**Solving for biaxial strain in the (0001) plane: the density of VMoTe4 (P-6m2)**

Which biaxial strain in the (0001) plane yields a density of 7.293 g/cm³ (within 0.010 g/cm³) for VMoTe4 (P-6m2)? We answer with rev-vdW-DF2 calculations in VASP. Only -1.5, -0.75, 0, +0.75 and +1.5 % are available as settings for the runs.

We begin with −1.5 %. The result is 7.354 g/cm³. The current result is too high. We use the fact that stretching a crystal usually lowers its density and choose −0.75 % as the next setting. This run gives 7.287 g/cm³.

We accept this result, since it falls within the tolerance around the target 7.293 g/cm³. The search ends after two runs. Interpolation between the runs puts exactly 7.293 g/cm³ at about −0.817 %.